The question is which of 8 films with (100) faces that contain oxygen reaches an ionisation energy of 5.79 eV, to within 0.09 eV. Each candidate is calculated separately with r2SCAN+D4, using the unnamed plane-wave code. The table below lists the mean nearest-neighbour distance for each candidate. These values come from earlier calculations.

<table>
<tr><th>candidate</th><th>crystal structure</th><th>film</th><th>mean nearest-neighbour distance (Å)</th></tr>
<tr><td>KAg2AsO4(100)</td><td>I-42m</td><td>11.8 Å</td><td>1.96</td></tr>
<tr><td>ThSiO4(100)</td><td>I4_1/amd</td><td>10.7 Å</td><td>1.74</td></tr>
<tr><td>Ba2Cu2O3(100)</td><td>C2/m</td><td>19.4 Å</td><td>1.98</td></tr>
<tr><td>MgZn4O5(100)</td><td>C2/m</td><td>13.0 Å</td><td>2.00</td></tr>
<tr><td>Zn2GaNO2(100)</td><td>Cmc2_1</td><td>14.4 Å</td><td>1.91</td></tr>
<tr><td>Ba2Sr2P2O(100)</td><td>I4/mmm</td><td>4.8 Å</td><td>2.78</td></tr>
<tr><td>LaBiTeO2(100)</td><td>I4mm</td><td>4.0 Å</td><td>2.35</td></tr>
<tr><td>SrCu2O3(100)</td><td>Pmmn</td><td>4.0 Å</td><td>1.93</td></tr>
</table>

To decide which candidate to try, we use what is known about films with (100) faces that contain oxygen. Earlier results show that those with a larger mean nearest-neighbour distance mostly have a lower ionisation energy.

1. Candidate 1 is MgZn4O5(100), with a calculated ionisation energy of 4.84 eV.
2. The value is short of the target, so a crystal with a smaller mean nearest-neighbour distance comes next. For ThSiO4(100), with 1.74 Å, the result is 7.13 eV.
3. Linear estimate from the last two results: mean nearest-neighbour distance about 1.89 Å. The nearest remaining candidate, Zn2GaNO2(100) at 1.91 Å, gives 5.74 eV.

This matches the target of 5.79 eV within the tolerance, so this crystal is the one we are looking for.